The aim here is to find the biaxial strain in the (100) plane at which In2Cu2Se3S (C2) has a volume per atom of 23.038 Å³, to within 0.030 Å³, using LDA in VASP. Runs are only possible at the following settings: 0, +1.5, +3 and +4.5 %.

At 0 %, the starting point, the result is 22.566 Å³.

So far the value is too low. Since stretching a crystal usually gives it more volume, the next run moves to the side that this points to, with +3 %, and gives 22.952 Å³.

That moved toward the target without reaching it, so the next run goes further, to +4.5 %, and gives 23.098 Å³.

The target of 23.038 Å³ falls in the gap between two neighbouring settings, +3 % and +4.5 %. Since neither result is within the tolerance, there is no setting to report. The best available is +4.5 %, which gives 23.098 Å³, and a linear estimate between the two places the target at about +3.9 %.

All runs mentioned above appear in the table below, arranged in the order in which they were performed.

| strain (%) | volume per atom (Å³) |
|---|---|
| 0 | 22.566 |
| 3 | 22.952 |
| 4.5 | 23.098 |